# Locating a target entropy at 298 K among crystals of two elements

The search concerns 14 crystals of two elements, of which one with an entropy at 298 K of 44 J/(K·mol of atoms) (within 1 J/(K·mol of atoms)) is wanted. Each entropy at 298 K is calculated separately with PET-OMAD-S in UPET 0.3.1. The mean nearest-neighbour distance of each candidate is known from earlier calculations and is listed below.

```
candidate             mean nearest-neighbour distance (Å)
Si5C (I-4m2)                                       2.1588
Cu3Pt (Cu3Au type)                                 2.5924
AlN (zinc blende)                                  1.8962
HfAu2 (I4/mmm)                                     2.8712
Ni4W (I4/m)                                        2.5051
Pd3Ru (Cu3Au type)                                 2.7171
MgAu (CsCl type)                                   2.8182
SrRh2 (cubic Laves)                                2.8466
LaC2 (I4/mmm)                                      1.7495
VC (rock salt)                                     2.0583
NbW2 (I4/mmm)                                      2.7446
In2Pt (antifluorite)                               2.7602
TiZn3 (Cu3Au type)                                 2.7250
CuPd3 (Cu3Au type)                                 2.6930
```

It is known from earlier results for crystals of two elements that the entropy at 298 K is mostly higher when the mean nearest-neighbour distance is larger. The search is directed accordingly.

The search starts with AlN, giving 11 J/(K·mol of atoms). This is too low, so a crystal with a larger mean nearest-neighbour distance is taken next: HfAu2, with 2.8712 Å. It gives 45 J/(K·mol of atoms). With this result, the search is concluded. This crystal meets the target.